The minimum direct gap across sheets that contain tin: a search for a set value

Among 9 sheets that contain tin, one with a minimum direct gap of 0.97 eV to within 0.08 eV is sought. Candidates are calculated one after another, using r2SCAN in the unnamed code. The candidates and their mean nearest-neighbour distance, known from earlier calculations, are as follows.

```
candidate,mean nearest-neighbour distance (Å)
Sn2SbPCl2,2.4370
MgSnO2,2.0406
Sn2BrN,2.3678
ZrSnS4,2.5603
Sn2BiPCl2,2.4491
CdSnO2,2.1950
Zr3SnS8,2.5726
ZrSnP2Cl2,2.4533
Sn2AsPCl2,2.4059
```

Earlier results show that for sheets that contain tin the minimum direct gap is mostly smaller when the mean nearest-neighbour distance is larger. The choice of candidates follows this trend.

Zr3SnS8 is calculated first. Its minimum direct gap is 0.45 eV.

The result is too low. The next candidate therefore has a smaller mean nearest-neighbour distance: ZrSnP2Cl2, at 2.4533 Å, which gives 0.94 eV.

The value is within the tolerance of the target, so this is the crystal that was looked for, and two runs were needed.